The aim was to find the strain along the line at right angles to a shortest lattice vector under uniaxial stress that brings the band gap of In4TeSeS2 (single layer) to 2.21 eV, within 0.01 eV. I calculated it with HSE06@PBE in GPAW. The crystal structures come from an earlier relaxation with r2SCAN. Calculations are possible at -2, -1, 0, +1 and +2 % only, and at no other setting.

The first run, at 0 %, gives 2.10 eV. The value is too low. With a single run the direction is not yet clear, so I tried −2 % next, which gives 2.21 eV. The result meets the target of 2.21 eV within the tolerance, so the search ends after two runs.